# Setting the mean nearest-neighbour distance of ZrNbCN (P4/mmm) through the biaxial strain in the (001) plane

At which biaxial strain in the (001) plane does the mean nearest-neighbour distance of ZrNbCN (P4/mmm) reach 2.2454 Å, within 0.0005 Å? We answer this with PBEsol calculations in SIESTA 5.4.2. The choice of setting is limited to -0.5, 0, +0.5 and +1 %.

The first run, at +0.5 %, gives 2.2391 Å. The result falls short of the target. With one point the direction is unknown, so we try 0 %, which gives 2.2424 Å. A linear estimate from the last two runs puts the target near −0.45 %. We run at −0.5 %, the closest setting, and get 2.2457 Å. That is close enough to 2.2454 Å. No further runs are needed.

All runs described above are listed here in order.

```
strain (%)  mean nearest-neighbour distance (Å)
0.5                                      2.2391
0                                        2.2424
−0.5                                     2.2457
```